# Finding the share of Zn replaced by Mg that gives a target density for ZnTe (zinc blende)

Question: at what share of Zn replaced by Mg does the density of ZnTe (zinc blende) reach 5.7 g/cm³, within 0.1 g/cm³? I answered this with PBEsol calculations in VASP 6.6.1. Only 0, 25, 50, 75 and 100 % can be run, and nothing in between.

First run, at 100 %: 3.8 g/cm³. Result of the first run is too low, and it was taken at the outermost setting. The search therefore continues on the only side left, with 50 %, giving 4.7 g/cm³. Right direction, too short. Going further, to 0 %, gives 5.7 g/cm³. That is close enough to 5.7 g/cm³ to be within the tolerance, so no further runs are needed.